## Screening crystals that contain fluorine for a target minimum direct gap

To find which of 12 crystals that contain fluorine reaches a minimum direct gap of 4.808 eV, to within 0.200 eV, the candidates go through mBJ calculations in VASP 6.6.1 one at a time. These calculations start from structures that had already been relaxed with PBEsol. The mean atomic mass of every candidate is already known and listed below.

| candidate | mean atomic mass (u) |
|---|---|
| Y3SiF5 (P-62m) | 43.3 |
| MgCdF4 (Cmmm) | 35.5 |
| CsKF2 (P4/mmm) | 52.5 |
| NiF2 (rutile) | 32.2 |
| CsTlF2 (P4/mmm) | 93.8 |
| LiAsF6 (R-3) | 24.5 |
| GaF3 (R-3c) | 31.7 |
| RbHClF (Ima2) | 35.2 |
| ZnCdF4 (Cmmm) | 42.3 |
| CoF2 (rutile) | 32.3 |
| MgF2 (rutile) | 20.8 |
| CsBe2BO3F2 (R32) | 27.5 |

The search is guided by earlier results for crystals that contain fluorine, in which a higher mean atomic mass usually came with a smaller minimum direct gap.

The search starts with CsKF2, whose minimum direct gap turns out to be 8.354 eV. The result is too high. Aiming lower, we pick a candidate with a higher mean atomic mass, namely CsTlF2 with 93.8 u, and obtain 4.700 eV. That is close enough to the target to end the search, after two runs, with this crystal.